This search looks among 14 crystals of four elements for a formation energy of −0.401 eV/atom within 0.100 eV/atom. Candidates are taken one by one, and each is calculated with r2SCAN in the unnamed plane-wave code. The table gives the known mean atomic mass of every candidate.

| candidate | structure | mean atomic mass (u) |
|---|---|---|
| InAgTeSe | P1 | 107 |
| LiY3Mg3Ag2 | Amm2 | 62 |
| GaIn3Te2S4 | Cm | 80 |
| TiNbCN | P4/mmm | 42 |
| AlGa3In2P6 | P3m1 | 54 |
| LaScSi2O7 | C2 | 32 |
| NaLiNb2O6 | C2/c | 31 |
| CdPb2SeS2 | P-3m1 | 112 |
| Al6SbAs3P2 | P3m1 | 48 |
| LiGaSeS | I2_12_12_1 | 47 |
| HfTi2MoN4 | I-4m2 | 53 |
| Ti2V2WMo | C2/m | 80 |
| KLaHf2O6 | P4/mmm | 63 |
| Mg2PbSe2S | P-3m1 | 74 |

We can use a trend from earlier results for crystals of four elements: those with a higher mean atomic mass mostly show a higher formation energy.

The search begins with TiNbCN, for which the formation energy is −1.213 eV/atom.

The value is too low. LiY3Mg3Ag2, whose mean atomic mass is higher at 62 u, comes next and gives −0.075 eV/atom.

We next take AlGa3In2P6, whose mean atomic mass of 54 u is closest to the linear estimate of 56 u from the last two results. It gives −0.477 eV/atom.

With this result inside the tolerance, the search stops here, after three runs.